To find the pressure that gives AlGa6InSb8 (F-43m) a volume per atom of 30.1 Å³ within 0.1 Å³, I ran PBE calculations in CP2K 2026.2. The available settings for runs are 0, 0.5, 1, 1.5 and 2 GPa, and no others.

The first setting is 0 GPa. The result is 31.1 Å³. The value so far is too high. Since pressure lowers the volume per atom, the next run was 0.5 GPa, which gave 30.8 Å³.

The linear estimate from the last two runs is about 1.67 GPa. The closest setting available is 1.5 GPa, giving 30.1 Å³. This lies within the tolerance of the target, which ends the search.